Matching a required Young's modulus within crystals that contain tantalum

This section searches 13 crystals that contain tantalum for a Young's modulus of 418 GPa ± 9 GPa. Calculations use PET-MAD-S 1.6 in UPET 0.3.1, one candidate at a time.

The table lists the mean nearest-neighbour distance of every candidate, taken from earlier calculations.

```
candidate    structure  mean nearest-neighbour distance (Å)
TiTaAl3Ag         Amm2                                2.741
Ta2MoCN2          Amm2                                2.059
HfTa3C4         P4/mmm                                2.233
TaC           P6_3/mmc                                2.129
HfTa2NbC4           Cm                                2.235
TaNb3Bi2As2         Cm                                2.676
Ti2Ta2Si3Ge       Pmmm                                2.579
Ta5VN6             P-6                                2.065
Ta5NbV2C8         P2/m                                2.181
TaNbVCN2          Amm2                                2.072
TaAs             P-62m                                2.526
Ta4As3P             C2                                2.570
TaVP2             Pmm2                                2.445
```

In earlier results for crystals that contain tantalum, mean nearest-neighbour distance and Young's modulus mostly move in opposite directions: a larger mean nearest-neighbour distance means a lower Young's modulus. This informs which candidate is tried.

Candidate 1: TaVP2, result 287 GPa.

Below target. A candidate with a smaller mean nearest-neighbour distance is taken: TaC, mean nearest-neighbour distance = 2.129 Å, giving 281 GPa.

The result for TaC moved away from the target, contrary to the rule of thumb. Mean nearest-neighbour distance is therefore not the only factor. Since the value is below the target, Ta2MoCN2 is chosen for its smaller mean nearest-neighbour distance (2.059 Å). Result: 421 GPa.

With 421 GPa, Ta2MoCN2 meets the target of 418 GPa after three runs.